Searching over the biaxial strain in the (0001) plane to reach a target strain normal to the plane for SiC (wurtzite)

For SiC (wurtzite), we looked for the biaxial strain in the (0001) plane at which the strain normal to the plane was 0.141 %, give or take 0.030 %. We ran PBEsol in Quantum ESPRESSO 7.5 at one setting after another. We restricted ourselves to -1.5, -0.75, +0.75 and +1.5 %, because no calculations could be carried out at any other setting.

We started at +0.75 % and got -0.155 %. At this point the value was too low. We knew that a crystal that is stretched in a plane usually gets thinner across it, so we chose -0.75 % as the next setting, on the side that this pointed to. It gave 0.160 %. That result fell within the tolerance of the target, and we ended the search after two runs.